At which share of Ge replaced by Si does the static permittivity of Ge2CO2 (I-4m2) reach 8.16, within 0.10? Calculations with PBE+D3(BJ) in VASP answer the question. Calculations are available only at 0, 25, 50, 75 and 100 %.

Starting at 50 %, the result is 7.87. The value is too low, and a single run does not tell which direction to take, so a second run follows at 75 %, giving 7.24. The direction was wrong, so the search turns around to 0 %. It gives 9.10. Since the target falls between the values at 0 % and 50 %, a run is made at 25 %, which lies in between. It gives 8.42. The search ends without a match. Between 25 % and 50 %, two adjacent settings, the result crosses the target of 8.16, although neither comes within the tolerance. Of the two, 25 % comes closest with 8.42. Interpolating linearly gives a setting of about 37 %.